**Selection of a crystal by minimum direct gap from crystals of four elements**

The question is which of 11 crystals of four elements has a minimum direct gap of 1.500 eV, within 0.100 eV. The minimum direct gap is calculated with HSE06 in VASP, one candidate at a time. The atomic positions and cell shapes had been optimized beforehand with r2SCAN.

The following table lists the candidates with their previously known mean atomic masses.

| candidate | mean atomic mass (u) |
|---|---|
| Zn2AlCuS4 (I-42m) | 43.7 |
| K2Cu2TeSe (P4mm) | 68.6 |
| La2ScAlO6 (P4/mmm) | 44.6 |
| CuAuRe2O8 (I-4) | 63.4 |
| LuPb2AsO6 (P4/mmm) | 76.0 |
| NaLiSb2Se4 (Pmm2) | 73.7 |
| ScAlIn2N4 (I-4) | 44.7 |
| AlGa3TlP5 (R3m) | 59.5 |
| YSc3In4N8 (P3m1) | 49.7 |
| Zn3Cd2TeS4 (R3m) | 67.7 |
| Zn3Pb3Te5S (P3m1) | 124.0 |

Among crystals of four elements, a higher mean atomic mass has in earlier results mostly gone with a smaller minimum direct gap, which served as a guide in choosing the next candidate.

1. Starting with LuPb2AsO6, the calculation gives a minimum direct gap of 1.218 eV.
2. The result lies below the target, and the search moves to a lower mean atomic mass. For Zn3Cd2TeS4 (67.7 u) the calculation yields 0.475 eV.
3. The outcome for Zn3Cd2TeS4 runs counter to the expected trend, so the mean atomic mass cannot be the sole guide. Since the value falls short of the target, the next candidate is YSc3In4N8, whose mean atomic mass is lower at 49.7 u. Its result is 1.950 eV.
4. The straight line connecting the two most recent results reaches the target at a mean atomic mass of about 55.2 u, so AlGa3TlP5, with 59.5 u, is calculated next. It gives 1.431 eV.

This crystal is therefore the one that was sought, and the search ended there.